AlCuO2 (R-3m): adjusting pressure to obtain a required lattice parameter c

The lattice parameter c of AlCuO2 (R-3m) is to be brought to 16.7700 Å, within 0.0050 Å, by adjusting the pressure. All runs use LDA in Quantum ESPRESSO 7.5. Results can be obtained at 0, 2, 4, 6 and 8 GPa. Intermediate or additional settings are not available.

Starting at 2 GPa, the value obtained is 16.7416 Å. At this stage the result is too low. It is known that pressure usually shortens the lattice parameters. The search therefore moves to 0 GPa, where the value is 16.7683 Å. This meets the target within the tolerance. The search concludes after two runs.